This entry follows a search through 8 crystals of four elements for a minimum optical phonon frequency of 79.2 cm⁻¹, within 3.0 cm⁻¹. Each candidate is calculated in turn with PET-OMat-S, using UPET.

The table below lists the bulk modulus of each candidate, as found in earlier calculations.

```
candidate           bulk modulus (GPa)
Li2IrOsO6 (R-3)                    164
TiVWC2 (R3m)                       239
Zn2CdHgTe4 (P-42m)                  38
InCd2CuS4 (I-42m)                   58
MnFe2Co2Ni7 (Pmmm)                 175
InNi3AuBi (P3m1)                   116
ZnCdW2O8 (P2)                      121
AlIn2AsP2 (I-4m2)                   62
```

For crystals of four elements, earlier results point to a rule: a higher bulk modulus usually means a higher minimum optical phonon frequency. That guides the choice of candidates.

We start with InCd2CuS4, which gives 61.1 cm⁻¹. Too low. We move to a higher bulk modulus and try InNi3AuBi (116 GPa), which gives 43.1 cm⁻¹. The rule of thumb fails for InNi3AuBi, whose result is further from the target. So the bulk modulus alone isn't enough, and the search continues. Since that is too low, we pick Li2IrOsO6, whose bulk modulus is higher at 164 GPa. Its result is 126.0 cm⁻¹. A linear estimate from the last two results points to a bulk modulus of about 137 GPa. The closest remaining candidate is ZnCdW2O8, at 121 GPa, and it gives 81.3 cm⁻¹. This is the crystal the search was after, found after four runs.